Our question: at what biaxial strain in the (0001) plane does the band gap of SiO2 (P6_222) reach 7.365 eV, within 0.006 eV? We answer it with HSE06@PBE calculations in GPAW. A note on structures. These were relaxed with PBE before the calculations here. Runs are possible at 0, +1, +2 and +3 %, and at no other setting.

First try: 0 %. This gives 7.380 eV.
The first run sat at the edge of the available settings. Its result was too high, so every remaining candidate lies on one side. We try +2 % and get 7.303 eV.
The target lies between the results at 0 % and +2 %. So we try +1 %, which lies between them. It gives 7.352 eV.
The search ends without a match. Settings 0 % and +1 % are neighbours, and the target of 7.365 eV falls between their results. Neither result is close enough. The nearer one is +1 %, at 7.352 eV. Drawing a straight line between them, we would expect the target at about +0.5 %.